**Locating a chosen maximum zone-centre phonon frequency without LO shift within crystals of space group Cmmm**

Among 10 crystals of space group Cmmm, I searched for one whose maximum zone-centre phonon frequency without LO shift equals 183 cm⁻¹ to within 20 cm⁻¹, using PBE calculations in SIESTA, one candidate at a time. Earlier calculations provide the mean nearest-neighbour distance for each candidate, as listed in the following table.

| candidate | mean nearest-neighbour distance (Å) |
|---|---|
| LiFeH4 | 1.64 |
| TaSi | 2.60 |
| ScNbO4 | 2.01 |
| VSi | 2.49 |
| MgFeF4 | 2.04 |
| NbInO4 | 2.02 |
| InAg2Sn | 3.12 |
| GePbO4 | 1.99 |
| TaMo | 2.76 |
| GeSnO4 | 1.97 |

I picked the next candidate using a trend seen in earlier results for crystals of space group Cmmm, where those with a larger mean nearest-neighbour distance mostly have a lower maximum zone-centre phonon frequency without LO shift.

For the first candidate, GePbO4, the calculation gives 663 cm⁻¹. Since the result exceeds the target, the next candidate has a larger mean nearest-neighbour distance. I took VSi (2.49 Å) and obtained 419 cm⁻¹. A straight line through the last two results puts the target at a mean nearest-neighbour distance of about 2.97 Å. Of the remaining candidates, InAg2Sn comes nearest (3.12 Å), and it gives 148 cm⁻¹. To raise the result, I turned to TaMo, which has a smaller mean nearest-neighbour distance of 2.76 Å. Its result is 215 cm⁻¹. Based on the results so far and the rule that guided the search, the crystal I was looking for should have a mean nearest-neighbour distance between 2.76 Å and 3.12 Å. None of the candidates I had not yet tried falls in that range, so I ended the search after four runs. The closest result was that of TaMo, with 215 cm⁻¹.